### Crystals of three elements screened for a given volume per atom

This search went through 13 crystals of three elements to find one with a volume per atom of 38.228 Å³, within 0.500 Å³, with the volume per atom obtained for each candidate in turn from PET-OMAD-S+D3(BJ) calculations in UPET 0.3.1.

The mean atomic mass of each candidate was already known and is listed below.

| candidate | structure | mean atomic mass (u) |
|---|---|---|
| ZrTiO4 | I4_1md | 33.8 |
| HfSiC2 | P3m1 | 57.6 |
| GaAlN2 | P3m1 | 31.2 |
| GeSn5C6 | P31m | 61.5 |
| NaLi2As | Heusler | 27.9 |
| BaClF | P4/nmm | 63.9 |
| Al6GaN7 | R3m | 23.5 |
| CdPbTe2 | P3m1 | 143.7 |
| HfSi2O6 | C222 | 36.7 |
| GaAlP2 | P3m1 | 39.7 |
| Al2GaN3 | R3 | 27.6 |
| Al3AsP2 | P3m1 | 36.3 |
| HfSiO4 | Cmmm | 45.1 |

Previous results for crystals of three elements pointed to a larger volume per atom in those with a higher mean atomic mass, and this served as the guide for the search.

First, NaLi2As was calculated, giving a volume per atom of 14.957 Å³.

The result was below the target, and we moved to a higher mean atomic mass with CdPbTe2 (143.7 u), which gave 38.206 Å³.

With this result close enough to 38.228 Å³, the search among the crystals was complete.